Here the aim is to adjust the strain along [010] under uniaxial stress until the Fermi velocity of TaNbCN (Pmm2) comes within 0.01 ×10⁵ m/s of 3.54 ×10⁵ m/s. Each run is a calculation with PBE in VASP 6.6.1. The calculations can be carried out only at the following settings: 0, +1, +2 and +3 %.

A first calculation is made at 0 %. The result is 3.60 ×10⁵ m/s. Since the first run sat at the edge of the available settings and its value was too high, the remaining settings all lie on one side. Of these, +1 % is tried next and gives 3.57 ×10⁵ m/s.

If we draw a straight line through the last two runs, it meets the target at roughly +2.0 %. We therefore take the nearest available setting, +2 %, and obtain 3.54 ×10⁵ m/s. This is within the tolerance of the target, so the search ends here after three runs.